Calculations with PBE+D3(BJ) in GPAW are used to determine the pressure at which Ga2SeS (R3m) has a lattice parameter c of 23.02 Å, within 0.10 Å. Runs can be carried out at 0, 1.5, 3, 4.5 and 6 GPa, and at no other settings.

A first calculation is made at 0 GPa and gives 23.40 Å. It is known that pressure usually shortens the lattice parameters. With the current value too high, the search therefore continues at 1.5 GPa, where the result is 22.80 Å. The target 23.02 Å falls between the results for 0 GPa and 1.5 GPa, which are adjacent settings. Both miss the tolerance. Closest: 1.5 GPa, at 22.80 Å. A straight line between the two results crosses the target near 1.0 GPa.